What share of Nb replaced by Mo gives Nb2SeS3 (single layer) the wanted lattice parameter b

Target for Nb2SeS3 (single layer): a lattice parameter b of 5.5659 Å, within 0.0100 Å. I vary the share of Nb replaced by Mo and calculate each setting with PBE in VASP 6.6.1. I can only run the calculations at 0, 25, 50, 75 and 100 %.

Starting point: 25 %, giving 5.7876 Å. That is too high, and one run does not tell me which way to move, so I try 0 % next. It gives 5.8527 Å. Moving this way makes it worse, so the next run is at 75 % instead. Result: 5.6621 Å. Still short of the target in the same direction, so next is 100 %. Result: 5.5662 Å. Close enough to 5.5659 Å. I stop the search after four runs.